The question here is at which share of B replaced by Al the lattice parameter c of NbB2 (P6/mmm) reaches 3.319 Å, within 0.001 Å. I answered it with HSE06 calculations in the unnamed plane-wave code. The set of possible settings is 0, 2.78, 6.25 and 12.5 %, and no others can be run.

At 2.78 %, the first run gives 3.301 Å. So far the value is too low. A single run cannot show the direction. The next run is at 6.25 %. It gives 3.310 Å. The last two runs define a straight line. This line reaches the target at roughly 9.7 %. The run at the nearest setting, 12.5 %, gives 3.319 Å. This is within the tolerance. The search is complete.